Finding the biaxial strain in the (10-10) plane at which Nb2AlN (P6_3/mmc) reaches a target density

The aim of this numerical experiment is to find the biaxial strain in the (10-10) plane at which the density of Nb2AlN (P6_3/mmc) reaches 6.84 g/cm³, within 0.02 g/cm³, using r2SCAN calculations in the unnamed code. Within the present set of calculations, the setting can take only the values -2.4, -1.2, 0, +1.2 and +2.4 %, and values in between are not accessible.

Starting at 0 %, we obtain 6.75 g/cm³.

As the current result is too low and stretching a crystal usually lowers its density, the search continues on the side this indicates, with -1.2 %. That run gives 6.85 g/cm³.

After two runs, the setting -1.2 % gives 6.85 g/cm³ and so meets the target of 6.84 g/cm³.

An interpolation between the calculated points indicates that the value would equal 6.84 g/cm³ at roughly -1.08 %.